Finding a match for a given density in crystals of space group R-3m

Task: find which of 11 crystals of space group R-3m has a density of 11.4 g/cm³, within 0.3 g/cm³. The density is calculated for one candidate at a time, with PBEsol in CP2K.

The search starts from the known mean atomic mass of each crystal, listed here.

| candidate | mean atomic mass (u) |
|---|---|
| LiHF2 | 11.5 |
| NaCdO2 | 41.8 |
| CaSi2 | 32.1 |
| ScAgO2 | 46.2 |
| MnCdSe2 | 81.3 |
| Pb2TeSe | 155.2 |
| TlBi | 206.7 |
| Rh3Pb2Se2 | 125.9 |
| SrCN2 | 31.9 |
| GeSb2Te2Se2 | 104.2 |
| Cs4ZrGeCl12 | 62.3 |

Earlier results on crystals of space group R-3m are used here. In that group, the density is mostly higher where the mean atomic mass is higher.

Run 1 is GeSb2Te2Se2. The density comes out at 6.4 g/cm³. Too low. We choose TlBi, with a higher mean atomic mass of 206.7 u. It gives 11.2 g/cm³. This is the crystal that was looked for. The search ends after two runs.